The task is to find the biaxial strain in the (0001) plane that brings the mean nearest-neighbour distance of Fe3Co3Si2 (R3m) to 2.381 Å, within 0.006 Å. Each run is a PET-OMat-S calculation in UPET. Only the settings -4.5, -3, -1.5 and 0 % are open to us.

The first run, at -3 %, gives 2.367 Å. So far the value is too low. We know that stretching a crystal usually moves its atoms apart. The search therefore moves to 0 %. The result is 2.424 Å.

One result at -3 % and one at 0 % enclose the target. The next setting, -1.5 %, lies in between. It yields 2.396 Å. -3 % and -1.5 % are neighbouring settings. The target of 2.381 Å lies between their results. Neither result is within the tolerance. The closest run is -3 %, at 2.367 Å. A straight line between the two results reaches the target at about -2.3 %.